The task is to bring the minimum direct gap of Ga3InSe3S (P3m1) to 0.67 eV, within 0.03 eV, by changing the biaxial strain in the (0001) plane. Each run is a PBE+D3(BJ) calculation in Quantum ESPRESSO. We can only run the calculation at -1.6, -0.8, 0, +0.8 and +1.6 %. No other settings are available.

We start at +1.6 %. The result is 0.45 eV. The first run used the setting at one end of the range, and its result was too low. Only settings on one side remain. The next run uses 0 % and gives 0.74 eV.

Since the target falls between the results at 0 % and +1.6 %, we go to +0.8 %. There we obtain 0.59 eV. There is no setting between 0 % and +0.8 %. The target, 0.67 eV, falls between their results, but neither is close enough. The best we can do is 0 %, which gives 0.74 eV. If the value changed linearly between the two, it would reach the target at about +0.37 %.